To find which of 9 crystals of the Cu3Au type comes within 7 GPa of a shear modulus of 80 GPa, I ran LDA in Quantum ESPRESSO for one candidate at a time. Previous calculations provide the volume per atom for all candidates, as follows:

```
candidate  volume per atom (Å³)
NbIr3                    14.373
Mg3Sb                    21.506
ScPt3                    15.041
ScPd3                    14.876
AgAu3                    16.381
SrLa3                    35.323
TiIr3                    13.817
AgMo3                    15.057
NiMo3                    13.725
```

Earlier results for crystals of the Cu3Au type show that those with a larger volume per atom mostly have a lower shear modulus. I used this to choose the candidates.

I started with NbIr3. Its shear modulus comes out as 230 GPa. Too high. I moved to a larger volume per atom with Mg3Sb (21.506 Å³), which gives 20 GPa. The result is below the target, so I took AgAu3, with a smaller volume per atom of 16.381 Å³. It gives 32 GPa. Since the value is too low, the next choice is ScPd3, whose volume per atom is smaller at 14.876 Å³. The result is 78 GPa. So this crystal is the one that was wanted, and no further candidates need to be checked.